**Which of the films that contain sulfur comes closest to a target electron affinity?**

The task is to find, among 16 films that contain sulfur, one whose electron affinity is 4.265 eV to within 0.080 eV. Each candidate is calculated in turn with PBE in GPAW 26.7.0. From earlier calculations we already know the mean nearest-neighbour distance of every candidate. These values are collected in the following table.

| candidate | crystal structure | film | mean nearest-neighbour distance (Å) |
|---|---|---|---|
| CdHgTeS(11-20) | R3m | 8.9 Å | 2.61 |
| Pb5Se2S3(010) | Immm | 9.2 Å | 2.94 |
| ZnHgSeS(11-20) | P3m1 | 8.3 Å | 2.40 |
| InCuSeS(010) | Cc | 4.0 Å | 2.36 |
| NaScTeS(11-20) | R3m | 6.0 Å | 2.64 |
| PbS(10-10) | P6_3mc | 7.1 Å | 2.77 |
| CrS2(110) | I-42d | 5.4 Å | 2.30 |
| TiSnS4(110) | Imma | 7.6 Å | 2.40 |
| SnPb2TeS2(11-20) | P3m1 | 6.5 Å | 2.71 |
| MgMnS2(010) | Cm | 3.6 Å | 2.39 |
| MgSnPb4S6(110) | P2/m | 3.6 Å | 2.61 |
| PtSiS(001) | P2_13 | 5.8 Å | 2.25 |
| CdHgS2(11-20) | R3m | 4.2 Å | 2.48 |
| Na2LaLuS4(010) | C2/m | 10.1 Å | 2.72 |
| CdHg2Te2S(11-20) | P3m1 | 4.5 Å | 2.65 |
| NaNbS2(10-10) | P6_3/mmc | 5.9 Å | 2.53 |

For films that contain sulfur, earlier results suggest that the electron affinity tends to be smaller when the mean nearest-neighbour distance is larger. We let this guide the search. We start with SnPb2TeS2(11-20). The calculation gives 3.877 eV. The result is below the target. The next candidate should have a smaller mean nearest-neighbour distance, so we take CdHgTeS(11-20) (2.61 Å) and obtain 4.308 eV. This is the crystal we were looking for, so the search ends after two runs.